Which of the crystals of three elements has the wanted effective hole mass

Which of 12 crystals of three elements has an effective hole mass of 0.20 mₑ, within 0.05 mₑ? The effective hole mass is calculated for one candidate at a time, with PW91 in VASP. We start from known values of the band gap. Earlier calculations give them for all candidates, as listed below.

| candidate | structure | band gap (eV) |
|---|---|---|
| ScAlO3 | C2/c | 3.9 |
| InAlN2 | P-4m2 | 1.0 |
| SiGe3O8 | P2/m | 1.7 |
| AlIn2N3 | Cmc2_1 | 0.9 |
| LiBS2 | R3m | 1.1 |
| GaAlN2 | P-4m2 | 2.7 |
| Si7Ge8Sn | P-4m2 | 0.3 |
| SiTeS | I2_12_12_1 | 1.1 |
| CdPb5Te6 | C2/m | 0.6 |
| NaScO2 | R-3m | 4.0 |
| ScAlN2 | P4/mmm | 0.7 |
| AlBiO3 | R3m | 2.5 |

Earlier results for crystals of three elements show a trend. Those with a larger band gap mostly have a larger effective hole mass. We use this to guide the choice.

First, GaAlN2 is calculated. The result is 0.52 mₑ. Too high. A crystal with a smaller band gap is next. SiGe3O8 has 1.7 eV and gives 1.36 mₑ. SiGe3O8 does not follow the rule of thumb. Its result lies further from the target, which shows that the band gap is not all that counts. The search continues. Since the value is too high, we move to a smaller band gap. The candidate is Si7Ge8Sn (0.3 eV), which gives 0.11 mₑ. A straight line through the last two points suggests a band gap of about 0.4 eV. The candidate left that comes nearest is CdPb5Te6, with 0.6 eV. It gives 0.18 mₑ. This crystal meets the target. The search took four runs.